Using PBEsol in VASP, we searched among 10 films that contain sulfur for one whose work function is 4.5 eV, allowing a deviation of 0.1 eV, and calculated the candidates one by one. For each of the candidates, the mean nearest-neighbour distance is available from previous calculations, as shown below.

```
candidate       crystal structure                     film  mean nearest-neighbour distance (Å)
CeS(110)                rock salt                    9.9 Å                                2.760
CuAsS(001)                   Pnma                    5.4 Å                                2.156
CeBiS2O(100)               P4/nmm                    8.0 Å                                2.456
Ni3Se2S(11-20)                  –   10 Å, S at the surface                                2.281
Mn3Cd2S5(001)                   –  12 Å, Cd at the surface                                2.458
KCu3S2(100)                  C2/m                    6.6 Å                                2.343
NbCo2SbS2(100)             Pmn2_1                    7.2 Å                                2.246
Y2ScS3(001)                     –    8 Å, Y at the surface                                2.565
V4GaS8(001)                 F-43m                   14.3 Å                                2.256
Ta4SeS(110)                  P4mm                    9.4 Å                                2.569
```

Among films that contain sulfur, a larger mean nearest-neighbour distance has generally gone together with a smaller work function in earlier results, so the search was steered accordingly. Our starting point was CuAsS(001), for which the calculation gave 4.7 eV. That was higher than wanted, so the search continued with NbCo2SbS2(100), which has a larger mean nearest-neighbour distance at 2.246 Å. Its result was 4.5 eV. The search therefore stopped with this crystal as the one being looked for.